For GaCuO2 (P6_3/mmc), the biaxial strain in the (0001) plane is sought that gives a band gap of 0.959 eV, with a tolerance of 0.010 eV. All runs use PBEsol in SIESTA. The protocol allows calculations at -1.5, 0, +1.5 and +3 % and at no intermediate or further settings.

Run 1, at 0 %, gives 0.935 eV. The result lies below the target. A single run cannot indicate the direction of change, so a second is made at +1.5 %, returning 0.865 eV. This moved away from the target. Going to the other side, at −1.5 %, gives 0.984 eV. The search ends without a match. Settings −1.5 % and 0 % are adjacent, and their results bracket the target of 0.959 eV, yet both fall outside the tolerance. The closest is 0 %, giving 0.935 eV. Linear interpolation between them places the target at about −0.7 %.